ZnCd4HgS6 (Cm): pressure required for a given lattice parameter c

Calculations with PBE in VASP were used to find at which pressure the lattice parameter c of ZnCd4HgS6 (Cm) came to 8.1207 Å, within 0.0080 Å. Calculations could be carried out only at 0, 1, 2, 3 and 4 GPa.

The first run, at 1 GPa, gave 8.2438 Å.

The result up to this point was too high. Because pressure usually shortens the lattice parameters, the setting was changed to 3 GPa. This gave 8.1603 Å.

From the last two runs, a linear estimate placed the target at roughly 3.9 GPa. The nearest setting available was 4 GPa, which gave 8.1234 Å.

The result at 4 GPa, 8.1234 Å, met the target of 8.1207 Å, which ended the search after three runs.